At what pressure does the density of Ta3NbCN3 (Cm) come to 11.484 g/cm³, within 0.030 g/cm³? I answered this with PBEsol calculations in VASP 6.6.1. It should be said that runs could only be carried out at 0, 3, 6 and 12 GPa, and no intermediate settings were considered.

At 0 GPa, the first calculation gives 10.992 g/cm³. It is known that pressure raises the density. As the result up to this point was too low, this pointed towards 3 GPa, which gave 11.126 g/cm³. The last two runs, joined by a straight line, point to about 11.0 GPa. At 12 GPa, the closest setting to that, the value is 11.504 g/cm³. As this falls within the tolerance, no further runs were needed.